Which of 13 crystals of four elements has an effective hole mass of 0.439 mₑ, within 0.070 mₑ? We calculate the effective hole mass with LMBJ in VASP 6.6.1, one candidate after another. The crystal structures come from an earlier relaxation with r2SCAN. The table below collects the minimum direct gap of every candidate from earlier calculations.

```
candidate   structure  minimum direct gap (eV)
AlGa2Sb2As       Imm2                     1.26
AlGaInAs3        Imm2                     1.36
BaHfAs2O8       P-3m1                     6.00
BaSrZnP2       Cmc2_1                     1.48
GaInAu2S4       I-42m                     0.46
HfSi2SnO8        Cmmm                     4.67
AlGaInP3         Imm2                     2.31
Si2SnPbO8        Cmmm                     2.58
AgHgSI           Pmma                     2.20
Si2GeSnO8        Cmmm                     4.46
MgCu2GeTe4      I-42m                     0.54
AlGa2AsP2        Imm2                     2.57
BaSrHgP2       Cmc2_1                     1.02
```

Earlier results establish a rule that holds for crystals of four elements: the minimum direct gap and the effective hole mass mostly rise together. This rule steers the search.

Our first calculation, for AlGa2Sb2As, gives an effective hole mass of 0.174 mₑ. We continue with BaSrZnP2, whose minimum direct gap is larger at 1.48 eV, because the last result is too low. This yields 0.444 mₑ. This crystal meets the target of 0.439 mₑ, and the search stops.